Which of the crystals of space group Fddd has the wanted mean nearest-neighbour distance

Among 13 crystals of space group Fddd, I looked for one with a mean nearest-neighbour distance of 2.782 Å to within 0.040 Å, running r2SCAN in the unnamed code on one candidate after the other. Here is the mean atomic mass for all candidates, which was known beforehand.

```
candidate   mean atomic mass (u)
Li2SO4                        16
HfSi2                         78
WSi2                          80
Ag2SO4                        45
V                             51
ZrSi2                         49
In2Ru                        110
TiGe2                         64
K2Au2GeSe4                    96
Mo                            96
Ag2SeO4                       51
TiSi2                         35
LiAuO                         73
```

Among crystals of space group Fddd, a higher mean atomic mass has mostly gone with a larger mean nearest-neighbour distance in earlier results, so the next candidate is chosen accordingly.

Starting with V, the calculated mean nearest-neighbour distance is 2.413 Å. That is too low, so the next pick has a higher mean atomic mass: HfSi2, with 78 u. It gives 2.628 Å. Too low. The next candidate is K2Au2GeSe4, whose mean atomic mass is higher at 96 u, and it gives 2.631 Å. The last result lies below the target. Going to a higher mean atomic mass, the choice is In2Ru with 110 u, giving 2.789 Å. With this result inside the tolerance, the search is complete after four runs.